We now use VASP 6.6.1 and PBEsol to find out at what strain along [0001] under uniaxial stress the uniaxial stress of CdS (wurtzite) comes to 0.977 GPa, allowing a tolerance of 0.100 GPa. Each calculation has to use one of the settings listed here: -2, -1, +1 and +2 %.

The first run, at -2 %, gives -1.228 GPa.

So far the value is too low. Since more stretching needs more tensile stress, the next setting to try is -1 %, which gives -0.634 GPa.

Fitting a straight line to the last two runs puts the target at about +1.7 %. Running at the nearest available setting, +2 %, we obtain 1.375 GPa.

A straight line through the last two runs reaches the target at about +1.4 %. The nearest setting available is +1 %, which gives 0.675 GPa.

The settings +1 % and +2 % are neighbours, and the target of 0.977 GPa lies between their results, but neither result is within the tolerance. The closest is +1 %, with 0.675 GPa. A straight line between the two results would reach the target at about +1.4 %.